For MgZn3Se2S2 (P3m1), we seek the strain along [0001] under uniaxial stress at which the volume per atom equals 22.644 Å³ within 0.010 Å³, using MACE-MPA-0 calculations in MACE. For reference, the available settings are -2.25, -1.5, -0.75 and 0 %, and no others.

A first run is made at 0 %. The result is 22.812 Å³. The current value is too high. From physics, stretching a crystal usually gives it more volume, so the search steps to −1.5 %. This gives 22.648 Å³. This falls within the tolerance, so the search is complete.